The question was at which thickness of a film with (11-20) faces the electron affinity of MgZnO2 (P3m1) reached 3.32 eV, within 0.02 eV. We answered it with PBEsol+D3 calculations in SIESTA. A prior relaxation with PBE supplied the crystal structures. The available settings were 4.9, 6.6, 8.2 and 9.9 Å. No others could be used.

The first run was at 8.2 Å. It gave 3.40 eV. This was too high. With one run only, the direction was unknown. A run at 6.6 Å gave 3.33 eV. This was within the tolerance. The search stopped.